For KTlO (C2/m), the share of K replaced by Cs giving a mean nearest-neighbour distance of 2.450 Å within 0.005 Å is located with r2SCAN calculations in the unnamed code. Calculations can be carried out only at 0, 25, 50, 75 and 100 %.

At 100 %, a value of 2.542 Å is obtained.

With the end of the range already tried and found too high, the remaining settings all lay on one side. Of these, 75 % was chosen next. It gave 2.518 Å.

The linear estimate based on the last two runs is 4 %. Taking the nearest available setting, 0 %, yields 2.448 Å.

This result lies within the tolerance of the target value, so no further runs were made.